This section searches 12 crystals of space group P6_3/mmc for one with a heat capacity at 300 K of 18.94 J/(K·mol of atoms), to within 0.30 J/(K·mol of atoms). Candidates are calculated one at a time with PET-OMAD-S in UPET 0.3.1.

Earlier calculations give the volume per atom for each candidate, as shown in the following table.

| candidate | volume per atom (Å³) |
|---|---|
| Na3As | 24.87 |
| NaNbSe2 | 19.99 |
| ScOs2 | 16.25 |
| CaSe | 31.03 |
| AlInO3 | 10.94 |
| Au | 16.94 |
| C | 5.64 |
| K3Bi | 44.05 |
| Li3Sb | 19.23 |
| BaAgSb | 30.45 |
| Pd | 14.57 |
| TiBeSi | 12.28 |

Earlier results suggest a useful rule for crystals of space group P6_3/mmc: where the volume per atom is larger, the heat capacity at 300 K is mostly higher as well. The search followed this rule in choosing candidates.

The first calculation is made for Pd and gives 24.49 J/(K·mol of atoms). With the result too high, C is chosen next for its smaller volume per atom of 5.64 Å³. It gives 6.64 J/(K·mol of atoms). The last two results define a straight line that reaches the target at a volume per atom of about 11.79 Å³. Of the candidates not yet calculated, TiBeSi (12.28 Å³) is closest, and its result is 19.11 J/(K·mol of atoms). This crystal therefore meets the target of 18.94 J/(K·mol of atoms), and no further candidates need to be examined.